The goal is a volume per atom of 20.15 Å³ for Si2Ge (P3m1), give or take 0.04 Å³. The question is what biaxial strain in the (11-20) plane gets there. We use Tersoff calculations in LAMMPS 22 Jul 2025 to find out. Runs were possible at a fixed set of settings only. These were -2.4, -1.6, -0.8 and 0 %.

The search begins at 0 %, with a result of 20.85 Å³.

The search tries -1.6 % next and gets 20.37 Å³. The reason for this choice is simple. The value was too high, and stretching a crystal usually gives it more volume.

A linear estimate puts the target at roughly -2.33 %. We try -2.4 %, the nearest setting, and get 20.14 Å³.

That is within the tolerance, and the search ends.